We looked for the biaxial strain in the (001) plane that brings the mean nearest-neighbour distance of SiGe (Pmm2) to 2.4383 Å, with a tolerance of 0.0020 Å, using PBE in CP2K 2026.2. The calculations could be done at -1.5, 0, +1.5 and +3 % only.

At 0 %, the result is 2.4061 Å. So far the value is too low. We know that stretching a crystal usually moves its atoms apart, so the next step was +1.5 %, which gave 2.4216 Å. A linear estimate based on the last two runs gives about +3.1 %. We ran +3 %, as close to that as possible, and obtained 2.4372 Å. That is within the tolerance, so the search stops here.